# Crystals that contain gallium with a desired elastic constant C33

This search identifies, among 13 crystals that contain gallium, a crystal whose elastic constant C33 equals 128.40 GPa within 9.00 GPa, calculating one candidate at a time (PET-OMat-S, UPET).

The mean nearest-neighbour distance of each candidate is known from earlier calculations, as listed below.

```
candidate,structure,mean nearest-neighbour distance (Å)
Ga2AsP,P-4m2,2.4295
AlGaAsP3,P3m1,2.3896
CaGa2Si2,P4mm,2.6481
Ga6BSb4As3,R3m,2.4752
GaIn4As3N2,R3m,2.3857
Al2Ga3InN6,P31m,1.9472
Ga8P3N5,P3m1,2.0675
AlGa4P5,R3m,2.3832
GaSb,wurtzite,2.6893
LiGaS2,R-3m,2.5244
SrGaNi2Si,I4mm,2.5018
La2TiGaO6,P4/mmm,2.1248
GaIn2Sb2N,P3m1,2.4445
```

The choice is guided by earlier results for crystals that contain gallium: those with a larger mean nearest-neighbour distance mostly have a lower elastic constant C33.

AlGa4P5 is tried first, with an elastic constant C33 of 160.02 GPa. The value is too high. Ga6BSb4As3, with a larger mean nearest-neighbour distance (2.4752 Å), gives 118.01 GPa. A straight line through the last two results puts the target at a mean nearest-neighbour distance of about 2.4524 Å. Of the remaining candidates, GaIn2Sb2N (2.4445 Å) comes nearest and gives 95.12 GPa. Contrary to the rule of thumb, GaIn2Sb2N moved the result away from the target. The mean nearest-neighbour distance alone does not decide, and the search goes on. To raise the result, the next candidate has a smaller mean nearest-neighbour distance: GaIn4As3N2 at 2.3857 Å, yielding 130.82 GPa. This crystal is the one sought, and the search ends.